# The effective hole mass of crystals that contain gallium and the search for a target value

The question is which of 14 crystals that contain gallium reaches an effective hole mass of 2.171 mₑ, to within 0.030 mₑ. Each candidate is calculated in turn using PBEsol in SIESTA 5.4.2.

Earlier calculations give the following values of band gap for the candidates.

| candidate | structure | band gap (eV) |
|---|---|---|
| Ga2BAs2P | Imm2 | 0.331 |
| Al2Ga3Sb3AsP | Cm | 0.376 |
| Ga2InP3 | C222_1 | 1.331 |
| Ga5InAs5P | P1 | 0.302 |
| Al2Ga4As3P3 | C2 | 1.366 |
| MgZnGa4O8 | F-43m | 2.761 |
| Al2GaSbAs2 | I-4m2 | 0.898 |
| Ga2Tl2Te3Se | Cmcm | 0.323 |
| LiGaHg2Te4 | I-4 | 0.591 |
| GaInS2 | Pmn2_1 | 1.226 |
| AlGaIn3As2P3 | Cm | 0.674 |
| ScAl2GaN4 | P4mm | 0.661 |
| Ga2CdSe4 | I-4 | 1.360 |
| YAl4GaN6 | P3m1 | 2.529 |

For crystals that contain gallium, earlier results show that a larger band gap mostly goes with a larger effective hole mass, and the choice of candidates followed this trend.

The first candidate is GaInS2, and its effective hole mass comes out as 0.473 mₑ. Because this is too low, we move to a larger band gap and calculate YAl4GaN6, whose band gap is 2.529 eV. This gives 0.848 mₑ. Too low, so a crystal with a larger band gap is tried: MgZnGa4O8, at 2.761 eV, which gives 2.181 mₑ. The result matches the target of 2.171 mₑ within the tolerance, so this crystal is the one sought.